This entry determines, by calculations with HSE06@PBE in GPAW, the strain along [110] under uniaxial stress that brings the minimum direct gap of SiO2 (P4_12_12) to 7.350 eV within 0.005 eV. All structures used here had first been relaxed with PBE. Runs can be performed only at -2, -1, 0, +1 and +2 %.

At 0 %, the starting point, the result is 7.326 eV. The value falls short of the target. As one run does not reveal the direction, −1 % is tried next, giving 7.347 eV. The result meets the target within the tolerance, and the search stops here, after two runs.